The search covers 11 crystals that contain manganese. Maximum zone-centre phonon frequency without LO shift is calculated successively with MACE-MPA-0 in MACE 0.3.16 until a value within 10.00 cm⁻¹ of 425.25 cm⁻¹ is found. Each candidate is listed with its known mean atomic mass.

```json
[
  {"candidate": "V2MnCo", "structure": "P4/mmm", "mean atomic mass (u)": 54},
  {"candidate": "MnAsS", "structure": "Pnma", "mean atomic mass (u)": 54},
  {"candidate": "MnFe2Ni", "structure": "P2/m", "mean atomic mass (u)": 56},
  {"candidate": "MnFeCoPd", "structure": "P4mm", "mean atomic mass (u)": 69},
  {"candidate": "Mn2Si5", "structure": "P4/mmm", "mean atomic mass (u)": 36},
  {"candidate": "MnSi", "structure": "P2_13", "mean atomic mass (u)": 42},
  {"candidate": "VMnN", "structure": "I-4m2", "mean atomic mass (u)": 40},
  {"candidate": "MnCrB7C", "structure": "Pm", "mean atomic mass (u)": 19},
  {"candidate": "MnNi5Pt2", "structure": "Cmmm", "mean atomic mass (u)": 92},
  {"candidate": "Mn2AlGaIn2", "structure": "P4mm", "mean atomic mass (u)": 73},
  {"candidate": "MnFe4Co2", "structure": "Fmm2", "mean atomic mass (u)": 57}
]
```

In earlier results for crystals that contain manganese, mean atomic mass and maximum zone-centre phonon frequency without LO shift mostly move in opposite directions: a higher mean atomic mass means a lower maximum zone-centre phonon frequency without LO shift. This informs which candidate is tried. For MnFe2Ni, the first candidate, the calculation gives 255.54 cm⁻¹. The value is too low. Mn2Si5, whose mean atomic mass is lower at 36 u, is calculated next and gives 427.04 cm⁻¹. This is the crystal being searched for, and the search ends.